Setting the density of CrN (WC type) by biaxial strain in the (11-20) plane

Sought here is the biaxial strain in the (11-20) plane at which CrN (WC type) attains a density of 7.147 g/cm³, within 0.020 g/cm³, as calculated with AM05 in VASP 6.6.1. Runs are restricted to -2.4, -1.2, 0, +1.2 and +2.4 %, and no intermediate settings can be computed.

At 0 %, the first run gives 7.020 g/cm³.
Because stretching a crystal usually lowers its density, a value that is too low calls for a move toward -2.4 %. The run there gives 7.265 g/cm³.
Drawing a straight line through the last two results puts the target near -1.2 %, so the next run is at -1.2 %. It gives 7.144 g/cm³.
This lies within the tolerance, and the search ends here.